Crystals that contain boron screened by mean nearest-neighbour distance

Of 11 crystals that contain boron, one with a mean nearest-neighbour distance of 1.852 Å, within 0.030 Å, is sought. Each candidate is calculated in turn with PET-OMat-S in UPET.

The mean atomic mass of each candidate is already known:

```
candidate   structure  mean atomic mass (u)
Sc3CoB2C2        Imm2                    30
NaInB2C2        P-3m1                    31
Ga2B2PN3         P3m1                    29
B2AsN             R3m                    28
Al2B3N5            C2                    16
Al8Ge5B          R-3m                    42
ZrHf2B2C         P3m1                    80
Hf2Ti3B2C3         Cm                    56
BaZn2B2        I4/mmm                    58
AlGaB2N4           Pm                    22
InAu2BSe4         I-4                   104
```

Among crystals that contain boron, a higher mean atomic mass has mostly gone with a larger mean nearest-neighbour distance in earlier results. The choice of candidate follows this trend.

The first candidate is Ga2B2PN3. Its mean nearest-neighbour distance: 1.725 Å. Since the last result is too low, the next candidate has a higher mean atomic mass: NaInB2C2, at 31 u, giving 2.006 Å. The result exceeds the target. Next: Sc3CoB2C2, whose mean atomic mass is lower (30 u). Result: 1.919 Å. After three runs, the search ends without a match. The results and the search rule place the required mean atomic mass between 29 u and 30 u, and none of the untried candidates falls in that range. The nearest value obtained is Sc3CoB2C2's, 1.919 Å.